**Searching over pressure for a target band gap in Sc2AlGaO6 (Cm)**

Using WC in GPAW, I searched for the pressure that brings the band gap of Sc2AlGaO6 (Cm) to 3.89 eV, within 0.02 eV. The geometries were relaxed with PBE in a separate step before I ran these calculations. The settings are limited to 0, 2.5, 5 and 7.5 GPa, so any run has to use one of them.

I started at 7.5 GPa, which gave 4.03 eV.
My first run used a setting at one end of the available range, and its value was already too high. That left only the settings on one side, so I ran 2.5 GPa next, which gave 3.76 eV.
Drawing a straight line through the last two results, I expected the target near 4.9 GPa. The closest setting I could use was 5 GPa, which gave 3.90 eV.
Since this lies within the tolerance, no further runs were needed. The search took three runs in total.